Target: a density of 8.125 g/cm³ ± 0.020 g/cm³ for Ni2B (I4/mcm). Parameter varied: biaxial strain in the (110) plane. Method: PBE, VASP. The protocol allows calculations at -1, 0, +1 and +2 % and at no intermediate or further settings.

The first run is made at 0 % and gives 8.069 g/cm³.

The current result is too low. It is known that stretching a crystal usually lowers its density, so the search moves to −1 %, where the value is 8.167 g/cm³.

The search ends without a match. Settings −1 % and 0 % are adjacent, and their results bracket the target of 8.125 g/cm³, yet both fall outside the tolerance. The closest is −1 %, giving 8.167 g/cm³. Linear interpolation between them places the target at about −0.6 %.